**Progress on finding the pressure that gives AlAgO2 (P6_3/mmc) the wanted c-axis lattice thermal conductivity at 300 K**

Using PET-OMat-S in UPET 0.3.1, we searched for the pressure that brings the c-axis lattice thermal conductivity at 300 K of AlAgO2 (P6_3/mmc) to 42 W/(m K), with a tolerance of 1 W/(m K). The set of settings we were able to run comprises 0, 2, 4 and 8 GPa and nothing else.

The first run, at 0 GPa, gave 31 W/(m K). After the first run, made at an extreme of the range, came out too low, the direction of the search was fixed, and the following run at 2 GPa produced 34 W/(m K). A straight line through the last two runs reaches the target at about 7.3 GPa. The nearest available setting is 8 GPa, and the run there gave 42 W/(m K). The result matches the target of 42 W/(m K) within the tolerance, and with three runs made the search was finished.

All of the runs described above appear in the next table, listed in the sequence in which they were made.

| pressure (GPa) | c-axis lattice thermal conductivity at 300 K (W/(m K)) |
|---|---|
| 0 | 31 |
| 2 | 34 |
| 8 | 42 |